The task in this entry is to find, among 11 crystals of space group P4/mmm, one whose maximum zone-centre phonon frequency without LO shift is 240 cm⁻¹ within 20 cm⁻¹. Each candidate is calculated separately with PET-OMat-S in UPET 0.3.1. From earlier calculations, the candidates have the volumes per atom shown here.

```
candidate  volume per atom (Å³)
NaLaSbI                    35.2
Y2AlFeO6                   10.5
Ta2Al5Rh                   16.0
V2CN                        8.9
ZrVSe4                     22.1
SrLaFe2O5                  13.6
Ba2NbInO6                  15.0
Al7Sn                      18.1
Fe2Co5Ni                   11.1
Sr2ZrVO6                   13.2
MnFeNi6                    11.2
```

Among crystals of space group P4/mmm, a larger volume per atom has mostly gone with a lower maximum zone-centre phonon frequency without LO shift in earlier results. I let this guide which candidate to try.

1. Beginning with Ta2Al5Rh, I get 336 cm⁻¹.
2. Since the result lies above the target, I choose a candidate with a larger volume per atom. It is Al7Sn (18.1 Å³), and the result is 283 cm⁻¹.
3. From the last two results, a straight line points to a volume per atom of about 19.8 Å³. I take ZrVSe4, whose volume per atom of 22.1 Å³ is the closest remaining, and get 185 cm⁻¹.

The search ends without a match. From the results so far and the rule that guided the search, the wanted crystal should have a volume per atom between 18.1 Å³ and 22.1 Å³, but none of the untried candidates falls in that range. The closest result was that of Al7Sn, at 283 cm⁻¹.